# Finding the share of S replaced by N at which Cu3SbS4 (I-42m) reaches a target lattice parameter a

Using HSE06 in the unnamed code, I look for the share of S replaced by N at which Cu3SbS4 (I-42m) reaches a lattice parameter a of 5.336 Å, within 0.010 Å. I can run calculations only at the following settings: 0, 6.25, 12.5 and 25 %.

My first run is at 25 %. It gives 5.160 Å.

My first run used the setting at one end of the range, and its result came out too low. That leaves only settings on one side, so I ran 6.25 % next, which gives 5.343 Å.

This meets the target within the tolerance, which ends the search after two runs.